Using PBEsol in Quantum ESPRESSO 7.5, we search for the pressure at which the elastic constant C11 of NbC (rock salt) equals 760.25 GPa within 3.00 GPa. In this exercise, calculations are limited to 0, 2, 4 and 6 GPa.

The calculation at 0 GPa comes out at 721.65 GPa.

Our first run sat at the end of the range of settings, and its value came out too low. Only settings on one side remain, so we try 4 GPa next, which gives 760.05 GPa.

That is close enough to the target of 760.25 GPa, and we stop after two runs.